This search looks for the strain along [001] under uniaxial stress that gives Rh (fcc) a density of 12.099 g/cm³, within 0.006 g/cm³. All runs use GFN1-xTB in tblite. Runs can only be done at the following settings: -3, -2, -1 and 0 %.

We start at 0 % and get 11.990 g/cm³. So far the result is too low. The physics helps here: stretching a crystal usually lowers its density. Following that, we go to -2 %, which gives 12.069 g/cm³. From a straight line through the last two points, the target should be at roughly -2.8 %. At -3 %, the nearest setting, we get 12.103 g/cm³. The target of 12.099 g/cm³ is met within the tolerance, and the search ends here.